Screening crystals that contain zinc for a target shear modulus

Among 11 crystals that contain zinc, which one has a shear modulus equal to 56 GPa, to within 1 GPa? We answer this by calculating the shear modulus of candidates in turn, using SevenNet-l3i5 in SevenNet. For each candidate the mean nearest-neighbour distance has been calculated before, and the values are listed in the table.

| candidate | structure | mean nearest-neighbour distance (Å) |
|---|---|---|
| MgZn2SnO4 | C2/m | 2.14 |
| MgZn5Cd2O8 | Pm | 2.02 |
| MgZn2CdSe4 | Amm2 | 2.52 |
| ZnPb3S4 | Pm-3m | 2.92 |
| Zn3AlGa2In3O12 | Cm | 1.99 |
| MgZnO2 | Pmn2_1 | 1.99 |
| MgZnPI | Pm | 2.49 |
| NbZn3 | Cu3Au type | 2.79 |
| MgZn2CdSn2O8 | C2/m | 2.05 |
| Lu2Zn4CoPb4 | Pmm2 | 2.87 |
| Mn3Zn2Au | P-3m1 | 2.60 |

For crystals that contain zinc, earlier results indicate that the shear modulus is mostly lower where the mean nearest-neighbour distance is larger. We let this steer the search.

Starting with MgZn5Cd2O8, the calculation gives 32 GPa. The result is below the target. The next candidate should have a smaller mean nearest-neighbour distance, and Zn3AlGa2In3O12, at 1.99 Å, gives 56 GPa. This crystal is therefore the one we wanted, found after two runs.